The question here is which share of Se replaced by S gives BiSb3Te3Se3 (Cm) a band gap of 0.34 eV, within 0.02 eV. We calculate the band gap with PBE+D3(BJ), using VASP 6.6.1. Only the settings 0, 16.7, 66.7, 83.3 and 100 % are open to us for calculations.

We begin with a run at 100 %, which gives 0.55 eV. I start at one end of the range, and the result is too high. This leaves settings on one side only. With 83.3 %, the value becomes 0.54 eV. The direction is right but the step is too small. At 66.7 %, further along, the result is 0.51 eV. We keep the direction of the last step and go further, to 16.7 %, where we get 0.33 eV. This meets the target of 0.34 eV within the tolerance, and the search finishes after four runs. If we interpolate between the runs, we find that exactly 0.34 eV lies at about 19.5 %.